We search 10 crystals of space group P3m1 for a Fermi velocity of 6.66 ×10⁵ m/s within 0.20 ×10⁵ m/s, running r2SCAN in GPAW 26.7.0 for one candidate after another. The crystal structures were relaxed beforehand with rev-vdW-DF2. For all candidates, the mean atomic mass is known in advance:

```
candidate  mean atomic mass (u)
SnGeSiC                    57.9
CrTeSe                     86.2
GeSnPbC                   102.6
TiSeS                      53.0
TlAuAsCl                  127.9
NbBiCl                    112.4
GePbC2                     76.0
B2TeC                      40.3
GaBAsN                     42.4
TaGeSnC                    96.1
```

For crystals of space group P3m1, earlier results link a higher mean atomic mass to a lower Fermi velocity in most cases. This trend guides which candidate is tried next. First, TiSeS is calculated, giving a Fermi velocity of 3.38 ×10⁵ m/s. Below the target, so the search turns to a lower mean atomic mass. B2TeC, at 40.3 u, yields 6.55 ×10⁵ m/s. This crystal meets the target of 6.66 ×10⁵ m/s within tolerance, so the search stops.